The task is to find which of 14 crystals of space group P3m1 has a maximum zone-centre phonon frequency without LO shift of 239.4 cm⁻¹, within 30.0 cm⁻¹. The maximum zone-centre phonon frequency without LO shift is calculated for one candidate at a time, with AM05 in SIESTA 5.4.2.

Earlier calculations supply the volume per atom. The table gives it for every candidate.

| candidate | volume per atom (Å³) |
|---|---|
| Li3LaAsP | 18.3 |
| CdZnS2 | 22.4 |
| GaBN2 | 8.6 |
| MgCd3Te2Se2 | 31.4 |
| MgHg2Te3 | 35.5 |
| MgSiP2 | 21.6 |
| Pb2TeSe | 40.1 |
| AlGaInAs3 | 24.9 |
| MgZn3O4 | 12.0 |
| Zn3SnO4 | 13.4 |
| InBN2 | 10.5 |
| ScBN2 | 10.0 |
| ZnCdO2 | 14.0 |
| MgSiAs2 | 24.5 |

Earlier results for crystals of space group P3m1 show a trend. Those with a larger volume per atom mostly have a lower maximum zone-centre phonon frequency without LO shift. This guides the choice. The rule applies only to crystals of space group P3m1.

The search starts with CdZnS2. The result is 321.2 cm⁻¹. The result is too high. Next comes AlGaInAs3, with a larger volume per atom of 24.9 Å³. Its value is 363.1 cm⁻¹. With AlGaInAs3, the result drifted away from the target. So the volume per atom is only a rough guide. The search goes on. Since the value was above the target, MgCd3Te2Se2 was tried next, with a larger volume per atom of 31.4 Å³. The result was 248.8 cm⁻¹. It matches the target of 239.4 cm⁻¹. The search stops after three runs.